### Target formation energy among crystals of space group Pm

The aim is to find, among 14 crystals of space group Pm, one with a formation energy of -0.6851 eV/atom (tolerance 0.0900 eV/atom). Candidates are calculated one by one using PBE in GPAW.

The candidates and their previously known mean atomic mass are listed here.

```
candidate	mean atomic mass (u)
HfMoO5	50.6
Zn3Pt3Sn2	127.3
SiGePb2O8	53.6
Mn3Ni3Sn2	72.3
In3Ag2AuSn2	124.3
Ni3IrSi2Ge2	71.2
AuB3Sb3	85.0
HfTa2NbV2C4	78.3
Cu2AgPd3Sn2	99.0
ScAl2BN4	20.7
Ta3NbS10	68.3
MnFe2CoB4	33.6
NiPd3Si2Ge2	72.4
Ta2NbAsO10	49.3
```

The choice was guided by earlier results for crystals of space group Pm: where the mean atomic mass is higher, the formation energy is mostly higher as well.

The first candidate is Ta2NbAsO10, with a formation energy of -2.2303 eV/atom.

The value is below the target, so Cu2AgPd3Sn2 is chosen for its higher mean atomic mass of 99.0 u. Its result is -0.2537 eV/atom.

Draw a straight line through the last two results. It reaches the target near a mean atomic mass of 88.2 u. The closest remaining candidate is AuB3Sb3 (85.0 u), and it gives 0.5864 eV/atom.

AuB3Sb3 did not follow the expected tendency and moved away from the target, so mean atomic mass is only a partial guide. Further candidates follow. To bring the value down, a candidate with a lower mean atomic mass is needed. HfMoO5, whose mean atomic mass is 50.6 u, gives -2.4579 eV/atom.

On a linear estimate the target corresponds to a mean atomic mass of about 70.6 u. Among those left, Ni3IrSi2Ge2 lies closest with 71.2 u. Its result is -0.4329 eV/atom.

Taking the last two results as points on a straight line places the target at a mean atomic mass near 68.6 u. With 68.3 u, Ta3NbS10 is the nearest remaining candidate. It gives -0.6497 eV/atom.

This crystal is therefore the one sought, and the search ends here.